**Finding the biaxial strain in the (010) plane that gives SnS (Pnma) a chosen minimum direct gap**

Using PySCF 2.15.1 with WC, we search for the biaxial strain in the (010) plane at which SnS (Pnma) reaches a minimum direct gap of 0.971 eV, within 0.010 eV. The crystal structures were relaxed beforehand with r2SCAN, a different method from the one used for these values. Calculations are available only at the following settings: -3.6, -2.4, -1.2 and 0 %.

Our starting point is 0 %, which gives 1.042 eV. Since the first run already sat at one end of the range of settings and its value was too high, the remaining candidates all lie on one side of it. Of these, -1.2 % comes next, and it gives 0.970 eV. The result lies within the tolerance, so no further runs are needed.